Which value of the strain along [1-100] under uniaxial stress brings SiGe (wurtzite) to the wanted mean nearest-neighbour distance

To see where the mean nearest-neighbour distance of SiGe (wurtzite) comes to 2.3426 Å within 0.0010 Å, I varied the strain along [1-100] under uniaxial stress and calculated each case with LDA in CP2K 2026.2. I can't choose the setting freely. The runs can be done at -2.25, -1.5, -0.75 and 0 % and at no other values.

The first calculation was at 0 %. It came out at 2.3686 Å. The value so far was too high. Since stretching a crystal usually moves its atoms apart, I knew which side to go to, and the next run at -0.75 % gave 2.3598 Å. A straight line through the last two runs reaches the target at about -2.22 %. The nearest setting I could use was -2.25 %, and it gave 2.3432 Å. This is close enough to 2.3426 Å, and the search ended with that run.

I have put all of these runs in a table below, in the order they were done.

```json
[
  {"strain (%)": 0, "mean nearest-neighbour distance (Å)": 2.3686},
  {"strain (%)": -0.75, "mean nearest-neighbour distance (Å)": 2.3598},
  {"strain (%)": -2.25, "mean nearest-neighbour distance (Å)": 2.3432}
]
```